# Strain along [1-100] under uniaxial stress needed for a given maximum zone-centre phonon frequency without LO shift in ScB2 (P6/mmm)

At what strain along [1-100] under uniaxial stress is the maximum zone-centre phonon frequency without LO shift of ScB2 (P6/mmm) equal to 755.24 cm⁻¹, within 2.00 cm⁻¹? MACE-MPA-0 calculations in MACE 0.3.16 give the answer. Calculations can be done at -1.5, -1, -0.5 and 0 % and at no other setting.

First run: 0 %, result 729.00 cm⁻¹. Starting at the extreme setting left a value that is too low. Every remaining setting lies on one side. The next run uses -1 % and gives 754.44 cm⁻¹. Close enough to the target. Search finished after two runs.